Searching crystals of space group R-3c for a target Young's modulus

The task is to find which of 9 crystals of space group R-3c has a Young's modulus of 70.7 GPa, within 6.0 GPa. The Young's modulus is computed with PBEsol in the unnamed code, one candidate at a time.

The table below lists the volume per atom of each candidate, taken from earlier calculations.

| candidate | volume per atom (Å³) |
|---|---|
| Cs6Br3ClO | 40.54 |
| MgCO3 | 9.31 |
| NbAl5 | 16.06 |
| Y2O3 | 14.28 |
| Al2S3 | 17.08 |
| AlGaO3 | 9.23 |
| Sc2O3 | 11.51 |
| Gd2O3 | 14.96 |
| In2S3 | 21.97 |

For crystals of space group R-3c, previous results indicate that the Young's modulus mostly falls as the volume per atom rises: a larger volume per atom tends to mean a lower Young's modulus. The choice of candidate follows this trend.

The calculation for Cs6Br3ClO, our first candidate, returns 17.7 GPa. Too low. We move to a crystal with a smaller volume per atom, namely In2S3 (21.97 Å³), which gives 68.5 GPa. This is close enough to the target, and the search among the candidates ends here after two runs.